Finding the biaxial strain in the (111) plane that gives KTaO3 (cubic perovskite) a target mean nearest-neighbour distance

For KTaO3 (cubic perovskite), find the biaxial strain in the (111) plane that gives a mean nearest-neighbour distance of 2.1974 Å, within 0.0007 Å. Method MACE-MPA-0, program MACE. Choice of setting is restricted to 0, +0.8, +1.6 and +2.4 %.

At 0 % the result is 2.1822 Å.
The value is too low. Since stretching a crystal usually moves its atoms apart, the next setting is +0.8 %, which gives 2.1869 Å.
A straight line through the last two runs reaches the target near +2.59 %. The nearest available setting is +2.4 %, which gives 2.1970 Å.
This lies within tolerance. No further runs are needed.